Calculations with MS-B86bl, run in VASP, are used to locate the biaxial strain in the (001) plane at which the extinction coefficient at 193 nm of MoO3 (P2_1/m) comes to 1.18, with a tolerance of 0.01. For the structures themselves, a prior relaxation with r2SCAN+rVV10 was used. Calculations are available at -1.5, -1, -0.5 and 0 % and at no other settings.

Starting at 0 % gives a value of 1.15.

Too low a value from the first run, made at the end of the available range, leaves only one direction open. The next run therefore uses -1 % and gives 1.22.

A linear estimate from the last two results puts the target near -0.43 %. The closest setting that can be used is -0.5 %, where the result is 1.18.

The target of 1.18 is thereby met within the tolerance, after three runs in all.